A maximum zone-centre phonon frequency without LO shift to order: picking from crystals that contain gallium

One by one, 8 crystals that contain gallium can be calculated with PBEsol in Quantum ESPRESSO 7.5. The question is which of them has a maximum zone-centre phonon frequency without LO shift of 345.2 cm⁻¹, within 10.0 cm⁻¹. Earlier calculations supply one number per candidate, the bulk modulus:

```
candidate  structure  bulk modulus (GPa)
GaIn3As3N       Pmm2                  70
AlGaSbAs         R3m                  59
ScGaN2        P4/mmm                 209
Al5GaN6         P31m                 200
AlGaBP3         P3m1                  99
Li2GaAu        F-43m                  70
ScGaN2         P-4m2                 161
Ga2InAsP2      I-4m2                  72
```

The search is guided by earlier results for crystals that contain gallium, in which a higher bulk modulus usually came with a higher maximum zone-centre phonon frequency without LO shift.

1. Calculated first, AlGaBP3 yields a maximum zone-centre phonon frequency without LO shift of 705.9 cm⁻¹.
2. The value is above the target, so the next choice is AlGaSbAs, with a lower bulk modulus of 59 GPa, and it gives 354.9 cm⁻¹.

That matches the target of 345.2 cm⁻¹ within the tolerance, so the search ends with this crystal.